Among 9 crystals that contain bromine, one with a Fermi velocity of 2.36 ×10⁵ m/s, within 0.08 ×10⁵ m/s, is wanted. The calculations are done with PBEsol in Quantum ESPRESSO, candidate by candidate.

Before the search begins, the mean atomic mass is known for every candidate. The table lists these values.

| candidate | structure | mean atomic mass (u) |
|---|---|---|
| Au2BrCl | Amm2 | 127.32 |
| Co2PBr | P-6m2 | 57.19 |
| Cd2AsBr | P-6m2 | 94.91 |
| Ni2BrN | P3m1 | 52.82 |
| Ni2PBr | P-6m2 | 57.07 |
| Ni2AsBr | P-6m2 | 68.05 |
| Ni2SbBr | P-6m2 | 79.76 |
| NiAgPBr | R3m | 69.36 |
| AuBr | Cmcm | 138.44 |

In earlier results for crystals that contain bromine, the mean atomic mass and the Fermi velocity mostly rise together, so a higher mean atomic mass points to a higher Fermi velocity. This guides the choice. The search starts with Ni2PBr, which gives 2.72 ×10⁵ m/s. Since the result is above the target, we look for a lower mean atomic mass. Ni2BrN, at 52.82 u, gives 2.33 ×10⁵ m/s. This result meets the tolerance, so this crystal is the one we wanted.